A search is made among 13 crystals of space group Pm for a minimum direct gap of 3.368 eV, within 0.100 eV. One candidate at a time is calculated, with HSE06@PBE in GPAW. Relaxation of the structures was done earlier, with PBEsol, a different method. Listed below is the mean atomic mass of each candidate, known beforehand.

```
candidate	mean atomic mass (u)
Ag6MoGeS8	67
La2LuYO6	64
ZnBe3SO3	22
Mg3CdHg4O8	70
Al3Ga2InAs6	65
AlGa5N6	38
MgCd3Te2Se2	97
MgZn2CdTe4	97
MgZnCd2O4	47
Cd4TeSeS2	90
MgZn7O8	38
Ga5In3P8	59
Mg3Zn3W2N8	47
```

Among crystals of space group Pm, a higher mean atomic mass has mostly gone with a smaller minimum direct gap in earlier results. The choice is guided by this. A first calculation, for Ag6MoGeS8, gives 1.817 eV. Since the last value falls short of the target, a candidate with a lower mean atomic mass is chosen. AlGa5N6 (38 u) gives 3.376 eV. The crystal sought has been found.